### Matching a wanted formation energy among crystals that contain iridium

This section looks for one among 9 crystals that contain iridium with a formation energy of 0.36 eV/atom, within 0.03 eV/atom. Candidates are calculated one at a time with PET-OMat-S in UPET. The following table collects known values. It lists the volume per atom of each candidate, as found in earlier calculations.

<table>
<tr><th>candidate</th><th>structure</th><th>volume per atom (Å³)</th></tr>
<tr><td>IrRu2</td><td>CdI2 type</td><td>14.0</td></tr>
<tr><td>PtIr3Si3Ge</td><td>Pm</td><td>15.1</td></tr>
<tr><td>NiIrGe2</td><td>P2_1/m</td><td>15.0</td></tr>
<tr><td>CoIr2Ru3</td><td>P-3m1</td><td>13.7</td></tr>
<tr><td>Al3Cu2Ir</td><td>P4/mmm</td><td>13.4</td></tr>
<tr><td>ScZrIr4</td><td>F-43m</td><td>17.0</td></tr>
<tr><td>AlIr2Si2</td><td>P-3m1</td><td>15.0</td></tr>
<tr><td>Co2Ir2C</td><td>P4/mmm</td><td>11.8</td></tr>
<tr><td>Co9Rh2Ir</td><td>P-62m</td><td>11.9</td></tr>
</table>

The choice is guided by earlier results. For crystals that contain iridium, those with a larger volume per atom mostly show a lower formation energy. The first candidate is NiIrGe2. Its formation energy comes out as -0.32 eV/atom. This is too low. So the next candidate should have a smaller volume per atom. It is Co9Rh2Ir, with a volume per atom of 11.9 Å³. It gives 0.04 eV/atom. This falls short of the target. The next crystal, Co2Ir2C, has a smaller volume per atom of 11.8 Å³. Its result is 0.38 eV/atom. So this crystal meets the target of 0.36 eV/atom. The search stops.